At which strain along [0001] under uniaxial stress does the volume per atom of Mg2Cd2HgS5 (R3m) reach 23.802 Å³, to within 0.010 Å³? Calculations with PBEsol in Quantum ESPRESSO 7.5 can answer that. Runs are possible at -2.25, -1.5, -0.75 and 0 %, and at no other settings.

To begin with, a calculation at 0 % yields 24.020 Å³.
It is well established that stretching a crystal usually gives it more volume. Given that the current value is too high, -0.75 % is the natural next choice, and it yields 23.957 Å³.
Drawing a straight line through the last two results points to roughly -2.60 %. The closest setting on offer, -2.25 %, yields 23.808 Å³.
That meets the target within the tolerance, so no further runs are needed.